We look for the strain along [110] under uniaxial stress at which Mn2In8CuAu (P422) has a volume per atom of 21.225 Å³. A deviation of up to 0.020 Å³ is accepted. The calculations use PBE in VASP. We can run calculations at the following settings only: -2, -1, 0, +1 and +2 %.

The search starts at 0 %. The result is 21.376 Å³. The last value was too high. It is known that stretching a crystal usually gives it more volume. We therefore try -2 %. With this setting the result is 21.221 Å³. That meets the target of 21.225 Å³. No further runs are needed. If we interpolate between the runs, exactly 21.225 Å³ corresponds to about -1.95 %.